# Sc2TeSe2 (R3m): the biaxial strain in the (0001) plane required for a prescribed band gap

Calculations at the SCAN level in VASP were used to locate the biaxial strain in the (0001) plane at which Sc2TeSe2 (R3m) attains a band gap of 0.361 eV, to within 0.010 eV. All calculations were carried out on structures that had been relaxed beforehand using PBE+D3(BJ). Runs can be carried out only at -1.5, -1, -0.5 and 0 %, with no intermediate settings.

A first calculation at 0 % gives a value of 0.427 eV. With the first run placed at one end of the range of settings and its result too high, all remaining candidates lie on a single side. Among them, -1 % comes next, and it gives 0.288 eV. The linear estimate based on the last two runs is about -0.47 %, and the closest setting that can be used, -0.5 %, gives 0.359 eV. The result lies close enough to 0.361 eV to fall within the tolerance, and no further runs are needed.

The table below lists all of the runs described above, in the order in which they were carried out.

| strain (%) | band gap (eV) |
|---|---|
| 0 | 0.427 |
| -1 | 0.288 |
| -0.5 | 0.359 |